## Adjusting the pressure to obtain a chosen mean nearest-neighbour distance for AlIr (CsCl type)

At which pressure does the mean nearest-neighbour distance of AlIr (CsCl type) come to 2.570 Å, within 0.002 Å? This question is answered here with r2SCAN calculations in GPAW 26.7.0. Only the settings 0, 4, 8, 12 and 16 GPa were available for the runs.

The search begins at 4 GPa, where the result is 2.583 Å. Physics gives a clear hint here: pressure usually brings the atoms closer together. With the value too high, the next setting to try was 8 GPa, and it produced 2.571 Å. This value is sufficiently close to the target, and so no further runs were needed.